At what biaxial strain in the (0001) plane does the density of SiGe5N8 (R-3m) reach 5.87 g/cm³, to within 0.01 g/cm³? We answer this with PBEsol calculations in Quantum ESPRESSO. Calculations are available only at 0, +1, +2 and +3 %, so the answer has to be one of these settings.

Starting at 0 %, we find 6.17 g/cm³. Because stretching a crystal usually lowers its density and the current value is too high, the search moves to +1 %. The result there is 6.07 g/cm³. A linear estimate based on the last two results gives about +3.0 %. The closest setting available is +3 %, and there the result is 5.87 g/cm³. We have thus reached 5.87 g/cm³ within the tolerance, and the search finishes here.